### Target density of states near the Fermi level among films that contain iron

One candidate at a time, PBE calculations in VASP give the density of states near the Fermi level of 11 films that contain iron, until one reaches 0.675 states/eV per atom within 0.010 states/eV per atom. From earlier calculations, the candidates have the following mean nearest-neighbour distances.

```
candidate	crystal structure	film	mean nearest-neighbour distance (Å)
FeCo2Pd(110)	P4mm	7.5 Å	2.438
FeAg2(0001)	–	14 Å, Fe at the surface	2.816
FeCo(010)	Cmmm	8.1 Å	2.411
Fe4CoNi2(0001)	R-3m	5.7 Å	2.336
Fe2NiPt(110)	Pmmm	8.6 Å	2.509
FeNi3B2(110)	Fmm2	7.3 Å	2.031
FeSb(11-20)	NiAs type	8.0 Å	2.560
Fe2SiGe(100)	P2_1	13.7 Å	2.346
Fe2CoNi3(100)	C2	8.1 Å	2.439
Cr3Fe2B5(001)	–	7 Å, Fe at the surface	1.937
FeNi2(110)	I4/mmm	5.3 Å	2.467
```

Earlier results for films that contain iron show that those with a larger mean nearest-neighbour distance mostly have a higher density of states near the Fermi level, which guides the choice. The density of states near the Fermi level of FeNi2(110), the first candidate, comes out as 1.177 states/eV per atom. The value is above the target. A candidate with a smaller mean nearest-neighbour distance, Cr3Fe2B5(001) at 1.937 Å, gives 0.676 states/eV per atom. With the target of 0.675 states/eV per atom met within tolerance, this crystal ends the search. In total, two runs were made.